Finding the share of K replaced by Na that gives KAu2 (P6_3/mmc) its wanted mean nearest-neighbour distance

This search targets a mean nearest-neighbour distance of 3.0314 Å, within 0.0060 Å, for KAu2 (P6_3/mmc). The variable is the share of K replaced by Na, and PBE calculations in VASP 6.6.1 supply each value. We restrict the runs to 0, 25, 50, 75 and 100 %, and no intermediate settings are computed.

At 0 %, the first calculation yields 3.0603 Å. With the first run at the edge of the range and its value too high, every remaining candidate lies on one side. The search turns to 50 % and obtains 3.0021 Å. The two most recent runs define a straight line that meets the target at about 25 %. The run at 25 %, the nearest available setting, gives 3.0291 Å. This is within the tolerance of the target value, so the search ends.